At what strain along [0001] under uniaxial stress does ZnS (P6_3mc) get a mean nearest-neighbour distance of 2.3123 Å, within 0.0010 Å? Calculations with Stillinger-Weber in LAMMPS 22 Jul 2025 answer that. Runs were only possible at -4.5, -3, -1.5 and 0 %, so the answer is limited to those points.

I began at 0 % and got 2.3407 Å. So far the result is too high, and stretching a crystal usually moves its atoms apart. That points to -3 %, and running it gave 2.3197 Å. Drawing a straight line through the last two points puts the target near -4.1 %. At -4.5 %, the closest setting available, the result is 2.3121 Å. With that, the target is met within tolerance and no further runs are needed.